Crystals that contain tellurium screened for a given density

The question was which of 14 crystals that contain tellurium would give a density of 5.11 g/cm³, with a tolerance of 0.10 g/cm³. Candidates were calculated one after the other with WC in GPAW. The known mean atomic mass of each candidate is given below.

```
candidate     structure  mean atomic mass (u)
Sn3Te2Se         I4/mmm                   115
Rb2TeBr6          Fm-3m                    86
HgZnTe2           P-4m2                   130
NaGa2TlTe4         I422                   110
HgTe        zinc blende                   164
Na2Cu2TeSe         P4mm                    63
CdPbTe2          Pmn2_1                   144
SrAg2Te2          P-3m1                   112
Ga2TeSe2         I4_1md                    85
Cd2TeS           Pmn2_1                    96
PbTe               Cmcm                   167
Hg2TeSe            P3m1                   152
Ag4TeS5            I4/m                    72
HgTe           wurtzite                   164
```

For crystals that contain tellurium, earlier results had shown that the mean atomic mass and the density mostly rose together, with a higher mean atomic mass giving a higher density. We relied on this when choosing.

1. We started with Ag4TeS5, which gave 6.43 g/cm³.
2. The result was above the target, and we moved to a lower mean atomic mass with Na2Cu2TeSe (63 u), which gave 5.15 g/cm³.

This crystal met the requirement, and no further candidates were checked.